The volume per atom of NbWMo2Se8 (P3m1) is to be brought to 20.03 Å³, within 0.10 Å³. The required pressure is found by runs with PBE+D3(BJ), done in GPAW. Available settings: 0, 2, 4, 6 and 8 GPa. No other settings can be run.

The first run is made at 2 GPa. It gives 19.34 Å³.

0 GPa is chosen next. The reason is that the current value is too low and pressure lowers the volume per atom. The run at 0 GPa gives 20.03 Å³. This lies within the tolerance of the target. The search is finished after two runs.